The question addressed was which of 9 crystals of space group P-3m1 attains a minimum direct gap of 3.26 eV, within 0.06 eV. The minimum direct gap was calculated successively for single candidates, using r2SCAN+D3(BJ) with VASP.

Values of mean nearest-neighbour distance from earlier calculations are collected below for all candidates.

| candidate | mean nearest-neighbour distance (Å) |
|---|---|
| Sb2Se3 | 2.83 |
| W2Se3S | 2.49 |
| Zr3Se4S2 | 2.65 |
| In2SeS | 2.58 |
| Mo2Se3S | 2.49 |
| ZrHf2TiSe8 | 2.64 |
| BSe | 1.89 |
| Mg2In2Te2S3 | 2.56 |
| CaMg2Bi2 | 2.98 |

Earlier results for crystals of space group P-3m1 show that those with a larger mean nearest-neighbour distance mostly have a smaller minimum direct gap. This is used to guide the choice of candidates. For ZrHf2TiSe8, calculated first, the result was 0.44 eV. A result below the target was obtained, so BSe was selected, having a smaller mean nearest-neighbour distance of 1.89 Å. The calculation gave 3.24 eV. The value of 3.24 eV for BSe satisfies the target of 3.26 eV. This concluded the search after two runs.